Which of 12 films with (001) faces that contain palladium has a work function of 4.992 eV, within 0.030 eV? The work function is calculated with PBEsol in the unnamed code, one candidate at a time.

The mean nearest-neighbour distance of every candidate has been calculated before. These values appear in the table.

```
candidate        crystal structure                     film  mean nearest-neighbour distance (Å)
AlPd16Si(001)                    –   8 Å, Si at the surface                                2.552
AlGaPd16(001)                    –   8 Å, Ga at the surface                                2.655
Cu2Ag2PdSn(001)                  –  13 Å, Pd at the surface                                2.659
Pd4Si3Ge(001)                    –  12 Å, Ge at the surface                                2.421
Ni4PdSi5(001)                    –  14 Å, Pd at the surface                                2.274
Cu3Pd(001)                       –  14 Å, Pd at the surface                                2.516
NiPdGe(001)                 P4/nmm                   12.4 Å                                2.415
Ni3PdSi4(001)                    –  11 Å, Pd at the surface                                2.275
NiPdSiGe(001)               P2_1/m                   12.0 Å                                2.338
NiPd(001)                     C2/m                    8.6 Å                                2.494
Au2Pd(001)                  I4/mmm                   18.1 Å                                2.785
PdSe2(001)                    Pa-3                   15.8 Å                                2.465
```

The choice is guided by earlier results. For films with (001) faces that contain palladium, a larger mean nearest-neighbour distance mostly means a larger work function.

For the first candidate, Ni4PdSi5(001), the work function is 4.610 eV.

The result is below the target, so we pick a crystal with a larger mean nearest-neighbour distance. This is PdSe2(001), with 2.465 Å. It yields 4.886 eV.

The last two results, joined by a straight line, suggest a mean nearest-neighbour distance of about 2.538 Å. Next is AlPd16Si(001), whose mean nearest-neighbour distance of 2.552 Å comes nearest. It gives 5.100 eV.

By a linear estimate, the target corresponds to a mean nearest-neighbour distance of about 2.508 Å. Among those left, Cu3Pd(001) (2.516 Å) is closest. The calculation gives 5.265 eV.

Cu3Pd(001) does not follow the rule of thumb. Its result lies further from the target. The mean nearest-neighbour distance is clearly not the only factor, and the search goes on. Since the result is too high, the next choice is NiPd(001), with a smaller mean nearest-neighbour distance of 2.494 Å. The calculation gives 4.987 eV.

Its result lies within the tolerance of the target value, 4.992 eV. This crystal is the one sought.